The question addressed here is what strain along [001] under uniaxial stress gives Mn6GeSnC2 (P4/mmm) a maximum atomic spin moment of 1.372 μB, within 0.040 μB. It is answered by a sequence of PBE calculations in GPAW 26.7.0. Calculations are available only at the following settings: 0, +1, +2 and +3 %.

The initial setting is 0 %, and the corresponding result is 1.272 μB. At the extreme setting used first, the value was too low. This leaves only the settings on one side to be tried. The run at +1 % gives 1.366 μB. The result is within the tolerance, so no further run is needed. In total, two runs were made.